At which biaxial strain in the (001) plane does the density of ScGaInN3 (Imm2) come to 5.37 g/cm³, within 0.01 g/cm³? Calculations with optB88-vdW, performed in SIESTA 5.4.2, are used to answer this. Calculations are available only at the following settings: -2.4, -1.2, 0, +1.2 and +2.4 %.

The search begins at 0 %, which gives 5.27 g/cm³. At this stage the result is too low. It is known that stretching a crystal usually lowers its density. The search therefore moves to -2.4 %, where the value is 5.37 g/cm³. This meets the tolerance, and the search is complete after two runs.